Matching a prescribed volume per atom within crystals of 5 elements

Calculations with r2SCAN in the unnamed plane-wave code, carried out for one candidate at a time, are used to find which of 12 crystals of 5 elements has a volume per atom of 13.516 Å³ within 0.600 Å³. Already known for all candidates is the mean atomic mass, shown in the table below.

```
candidate       structure  mean atomic mass (u)
SrCaTiSnO6           Pmm2                  39.0
Al5GaIn2Sb4As4         P1                  76.3
Sr4ZrHfTi2O12        Pmm2                  45.4
BaSrHfPbO6          F-43m                  70.7
In2Cu2TeSeS2           P1                  78.4
La2HSeSF             P3m1                  68.1
MgZnGeSnO6             R3                  37.7
MgZn4HgSe2S4           Cm                  64.4
ZnCd8Hg3Se10S2         P1                 100.8
Mg2GeSnAs2P2           C2                  56.5
YScAlGaN4              Cm                  35.8
Al3Ga2InAs2P4          Cm                  50.7
```

Earlier calculations on crystals of 5 elements indicate that mean atomic mass and volume per atom mostly rise together: a higher mean atomic mass usually accompanies a larger volume per atom. The candidates are chosen accordingly.

The initial calculation, for Al3Ga2InAs2P4, yields 22.055 Å³. This is too high, so a crystal with a lower mean atomic mass is taken next: YScAlGaN4, whose mean atomic mass is 35.8 u. It gives 11.903 Å³. By a linear estimate, the target corresponds to a mean atomic mass of about 38.2 u. MgZnGeSnO6, whose mean atomic mass of 37.7 u is nearest among the remaining candidates, yields 10.587 Å³. With MgZnGeSnO6, the result moves away from the target, which shows that the mean atomic mass is not all that counts. The search is continued. Since the result is too low, Sr4ZrHfTi2O12 is chosen next for its higher mean atomic mass (45.4 u). Its calculation yields 13.217 Å³. With its result inside the tolerance, this crystal is the one sought, and no further candidates are examined.